Finding the pressure that gives NbW (Cmmm) a target volume per atom

Question: at which pressure does the volume per atom of NbW (Cmmm) come to 17.010 Å³, within 0.040 Å³? I answer it with PBE calculations in SIESTA 5.4.2. The available settings are 0, 3, 6, 9 and 12 GPa, and nothing in between.

The first run, at 12 GPa, gives 16.237 Å³. So far the result is too low. I know that pressure lowers the volume per atom. That points to 9 GPa, and there I got 16.412 Å³. Drawing a straight line through the last two results, I expect the target at about -1.3 GPa. At 0 GPa, the nearest setting, the result is 17.000 Å³. That meets the target of 17.010 Å³, and I end the search.